The question here is at which pressure the bulk modulus of LiCu2Si (Heusler) reaches 206 GPa, within 4 GPa. I answered it with PBEsol calculations in Quantum ESPRESSO 7.5. Keep in mind that we can run it at 0, 5, 10, 15 and 20 GPa, and at no other setting.

The first run was at 5 GPa, with a result of 144 GPa. That is too low, and from one run alone it isn't clear which way to go, so the second run was at 10 GPa. It gave 166 GPa.

The linear estimate from the two latest runs is about 19.1 GPa. At 20 GPa, the nearest setting available, the result was 206 GPa. This result is close enough to 206 GPa, so no further runs are needed. The search took three runs in total.